At which biaxial strain in the (0001) plane does RbMgF3 (P6_3/mmc) reach a minimum direct gap of 9.78 eV, within 0.02 eV? We settle this with PBE0@PBE calculations done in GPAW 26.7.0. The crystal structures were relaxed beforehand with PBEsol, a different method from the one used for these values. Only the settings -1.2, 0, +1.2 and +2.4 % are available for runs.

A first run at +1.2 % yields 9.91 eV. This is too high. A single run says nothing about which way the value moves, so we tried -1.2 % as well and got 10.18 eV. Drawing a straight line through the last two results puts the target at roughly +2.4 %. The next run was therefore at +2.4 %, the nearest available setting, and gives 9.77 eV. This lies close enough to the target value of 9.78 eV, so no further runs are needed.

For reference, all of these runs are collected in the following table in the order they were carried out.

| strain (%) | minimum direct gap (eV) |
|---|---|
| 1.2 | 9.91 |
| -1.2 | 10.18 |
| 2.4 | 9.77 |